This section searches 14 crystals that contain boron for one with a bulk modulus of 260.4 GPa within 9.0 GPa. Each candidate's bulk modulus is calculated in turn with PBEsol, using Quantum ESPRESSO 7.5. The candidates and their volume per atom, as obtained in earlier calculations, are tabulated below.

```
candidate  structure  volume per atom (Å³)
B2AsP          P-4m2                 12.56
In3BSb4        P-43m                 29.64
Ga2BP3          Imm2                 16.85
Y2HfB6          R-3m                 11.07
InB3P4         P-43m                 14.62
CoB        CsCl type                  7.40
InB3As4        P-43m                 16.95
ScB2C2        P4/mbm                  8.85
InB2N3          P3m1                  8.66
B2PN           I-42d                  8.50
B2PN             R3m                  8.70
BPS4             I-4                 18.54
AlB3AsP3        P3m1                 14.03
AlBSbP          P3m1                 19.26
```

For crystals that contain boron, previous results indicate that the bulk modulus is mostly lower where the volume per atom is larger, and the search makes use of this. ScB2C2 is taken first, and its bulk modulus is 195.6 GPa. The value falls short of the target, so the next candidate should have a smaller volume per atom. B2PN (I-42d), at 8.50 Å³, gives 242.7 GPa. Since the result is below the target, CoB is chosen next for its smaller volume per atom of 7.40 Å³. Its result is 350.4 GPa. No crystal meeting the requirement was identified. The results gathered so far, together with the selection rule, indicate a volume per atom in the range 7.40 Å³ to 8.50 Å³. There is no untried candidate in that range. Of the crystals examined, B2PN (I-42d) came nearest, at 242.7 GPa.